For NaAlSi (P4/nmm), we look for the biaxial strain in the (001) plane at which the volume per atom comes to 19.37 Å³ within 0.06 Å³. All runs use PBE+D3(BJ) and are done in GPAW. Runs can be done at -2, -1, 0, +1 and +2 %, but not at any setting in between or beyond.

Our starting point is 0 %, which gives 19.97 Å³.

The current result is too high. Given that stretching a crystal usually gives it more volume, the setting -1 % is the sensible next step, and it yields 19.67 Å³.

From a straight line through the two latest results, the target should be reached at about -2.0 %. Running at -2 %, the nearest option, gives 19.38 Å³.

This result is close enough, so no further runs are needed.